We search for the share of Se replaced by S that sets the density of Li2Se (antifluorite) to 1.669 g/cm³ within 0.060 g/cm³. Each run uses PBEsol in VASP. Calculations are available only at 0, 25, 50, 75 and 100 %.

The initial setting is 50 %. It yields 2.361 g/cm³. The first value is too high. To learn which way to move, we run at 75 %. This gives 2.038 g/cm³. The last step went the right way but not far enough. We continue to 100 %. It gives 1.688 g/cm³. The search is complete after three runs, as this result lies within the tolerance.

The following table records each run in the sequence in which it was carried out.

```
share replaced (%)  density (g/cm³)
50                            2.361
75                            2.038
100                           1.688
```